# Biaxial strain in the (001) plane as a means of setting the volume per atom of ZrHfPb2O6 (Pmm2)

At which biaxial strain in the (001) plane does the volume per atom of ZrHfPb2O6 (Pmm2) reach 14.27 Å³, within 0.03 Å³? Calculations with r2SCAN in VASP are used to answer this. Calculations are available at -2, -1, 0, +1 and +2 % and at no other settings.

At +2 %, the starting point, the result is 14.73 Å³. The value so far is too high. Since stretching a crystal usually gives it more volume, the next setting is 0 %, which gives 14.39 Å³.

According to a straight line through the two most recent results, the target lies at about -0.7 %. Since the nearest setting available is -1 %, the next run is made there and gives 14.26 Å³. The target of 14.27 Å³ is thereby met within the tolerance, after three runs in all.

For reference, the table below lists every run in the sequence in which it was made.

```
strain (%)  volume per atom (Å³)
2                          14.73
0                          14.39
-1                         14.26
```